## Searching crystals of space group P4mm that contain oxygen for a target density

The task is to find a crystal with a density of 5.648 g/cm³, within 0.100 g/cm³, among 13 crystals of space group P4mm that contain oxygen. Calculations run one by one with PBE+D3(BJ) in VASP. Candidates and their known mean atomic mass:

| candidate | mean atomic mass (u) |
|---|---|
| Zn2Cd3Sn3O8 | 59.51 |
| Zn2CdSn3O6 | 57.94 |
| Bi2IBrO2 | 109.46 |
| InHgO2 | 86.85 |
| KYTiTaO6 | 45.28 |
| ZnCu3O4 | 40.00 |
| AgPO2 | 42.71 |
| KNbSb2O6 | 47.15 |
| MgZrO3 | 32.71 |
| KYTaInO6 | 51.98 |
| ZnCu2SnO4 | 46.90 |
| ZnPb3O4 | 93.87 |
| GaInO2 | 54.14 |

For crystals of space group P4mm that contain oxygen, earlier results link mean atomic mass and density. A higher mean atomic mass mostly means a higher density. The next candidate is chosen on that basis.

GaInO2 is calculated first. It gives 5.816 g/cm³. That is too high. Next comes a crystal with a lower mean atomic mass: KYTaInO6, at 51.98 u. It gives 6.373 g/cm³. The rule of thumb fails for KYTaInO6. Other factors besides the mean atomic mass matter. The search continues. To bring the result down, the next candidate is ZnCu3O4, whose mean atomic mass of 40.00 u is lower. It gives 5.653 g/cm³. This is the crystal that was looked for. The search ends here.